Matching a desired minimum direct gap within a set of crystals that contain germanium

Which of 12 crystals that contain germanium reaches a minimum direct gap of 4.4 eV, within 0.2 eV? To answer this, I computed the minimum direct gap of one candidate at a time with G0W0@PBE in VASP 6.6.1. All calculations start from structures that I relaxed previously with PBEsol. I list below the mean atomic mass of each candidate, which is known in advance.

```
candidate              mean atomic mass (u)
NaYGe2O6 (P4/mmm)                     35.31
HfGeSn2N4 (Cm)                        68.07
Ge2SnO6 (C2)                          40.00
Ti2SiGeN4O2 (P1)                      28.45
BaMgGe (half-Heusler)                 78.09
Si3Ge (P3m1)                          39.22
SiGe3O8 (Immm)                        31.16
ZnGeO3 (R3c)                          37.20
Si3GeO8 (C2)                          23.74
HfZn2GeO6 (R3)                        47.79
Ge3SnTe4 (Cm)                        105.88
Si5Ge3 (P-43m)                        44.79
```

The choice of candidates was guided by earlier results for crystals that contain germanium, in which a higher mean atomic mass was mostly accompanied by a smaller minimum direct gap.

1. I started the search with Si3Ge, whose minimum direct gap came out as 1.3 eV.
2. The value falls short of the target. I therefore chose a candidate with a lower mean atomic mass, namely Ti2SiGeN4O2 (28.45 u), and obtained 4.4 eV.

This matches the target of 4.4 eV within the tolerance, so the search ended here after two runs.